Our goal is a Young's modulus of 33.0 GPa, within 3.0 GPa, among 10 crystals that contain magnesium. We compute the Young's modulus of one candidate after another with WC in SIESTA 5.4.2.

Previous calculations supply the mean nearest-neighbour distance for all candidates, which the table shows.

| candidate | structure | mean nearest-neighbour distance (Å) |
|---|---|---|
| MgAuF3 | cubic perovskite | 2.133 |
| MgHgS2 | P-4m2 | 2.491 |
| Mg3SnSe4 | Pm-3m | 2.831 |
| MgO | zinc blende | 1.994 |
| Mg2HgTe2Se | P3m1 | 2.726 |
| MgZrN2 | R-3m | 2.237 |
| Mg3Pb2As2O2 | I4/mmm | 2.480 |
| MgZnCd2O4 | P-4m2 | 2.042 |
| CaMg2Bi2 | P-3m1 | 3.009 |
| MgGeAs2 | I-42d | 2.505 |

Earlier results for crystals that contain magnesium show that those with a larger mean nearest-neighbour distance mostly have a lower Young's modulus. We use this to guide the choice.

First we calculate MgGeAs2, which gives a Young's modulus of 62.2 GPa.

That is too high, so we turn to a crystal with a larger mean nearest-neighbour distance: Mg2HgTe2Se, with 2.726 Å. It gives 33.4 GPa.

With this crystal the search is complete after two runs, since it is the one we are looking for.